## Tuning the volume per atom of Sc3Al2GaN6 (Cm) by strain along [001] under uniaxial stress

At what strain along [001] under uniaxial stress would the volume per atom of Sc3Al2GaN6 (Cm) reach 11.93 Å³, within 0.01 Å³? Calculations with PBEsol in VASP were used to find out. Only a fixed set of settings was available for the simulations: -1.6, -0.8, 0, +0.8 and +1.6 %.

A first calculation at 0 % yielded 12.02 Å³. With the current value too high, the search drew on a basic fact: stretching a crystal usually gives it more volume. Following it, the next run was made at -0.8 % and gave 11.97 Å³. A straight line through the last two runs reached the target at about -1.44 %. The nearest available setting was -1.6 %, which gave 11.92 Å³. That was close enough to 11.93 Å³, and the search ended after three runs.